Target electron affinity in single layers

Which of 14 single layers has an electron affinity of 3.20 eV, within 0.10 eV? The electron affinity is calculated with SCAN in VASP 6.6.1, one candidate at a time. Earlier calculations give the band gap for each candidate. The values are listed below.

```
candidate,band gap (eV)
SnCl2,2.7
BiSbTe2Se,0.8
Sb2Te3,0.8
BiSbTeSe2,1.0
CaAl2S4,2.3
BiSbTe2S,0.9
GaTe,1.7
KI,4.8
AlN,3.4
MoTe2,1.3
ZnAl2S4,2.0
CdO,0.2
SnO2,3.3
HfIN,1.1
```

Earlier work on single layers links band gap to electron affinity. A larger band gap mostly comes with a smaller electron affinity. The choice of candidates follows this.

The first candidate is AlN. Its electron affinity comes out at 2.14 eV.

The value falls short. A smaller band gap should help, so ZnAl2S4 (2.0 eV) is next. It gives 3.33 eV.

Drawing a straight line through the last two points gives a band gap near 2.2 eV. CaAl2S4, at 2.3 eV, is the nearest remaining choice. It yields 3.27 eV.

This crystal is the one we were looking for. The search ends after three runs.